Among 8 crystals that contain gallium, one with a density of 5.530 g/cm³ is sought. The tolerance is 0.300 g/cm³. Calculations run one by one with GPAW and LDA.

The mean atomic mass of each candidate is already known. The table lists it.

| candidate | structure | mean atomic mass (u) |
|---|---|---|
| GaRh | CsCl type | 86 |
| ZnGaCuSe3 | Cm | 73 |
| Ga4AsP3 | P-43m | 56 |
| GaAlP2 | P3m1 | 40 |
| ZrGa3 | Cu3Au type | 75 |
| Ga3BAs4 | P-43m | 65 |
| ScGaN2 | P3m1 | 36 |
| Ga2IrRu | P4/mmm | 108 |

Among crystals that contain gallium, a higher mean atomic mass mostly goes with a higher density. This rule comes from earlier results. It is used to pick the next candidate.

1. Candidate one is GaRh. The calculated value is 10.867 g/cm³.
2. The target is lower. Hence Ga4AsP3 is tried, whose mean atomic mass is lower at 56 u. Its value is 4.500 g/cm³.
3. The linear estimate from the last two results is a mean atomic mass of roughly 61 u. Ga3BAs4, with 65 u, is the closest of those left, and its result is 5.448 g/cm³.

This is the crystal sought. The search stops after three runs.